This entry tracks a search for the pressure that brings the mean nearest-neighbour distance of CoSi2 (fluorite) to 2.279 Å, within 0.002 Å, using PBEsol calculations in VASP. Calculations are available only at the following settings: 0, 3, 6 and 12 GPa.

A first calculation at 0 GPa yields 2.301 Å.

The value so far is too high. Since pressure usually brings the atoms closer together, the next setting to try is 6 GPa, which gives 2.279 Å.

The run at 6 GPa gives 2.279 Å, which lies within tolerance of the target, so the search stops after two runs.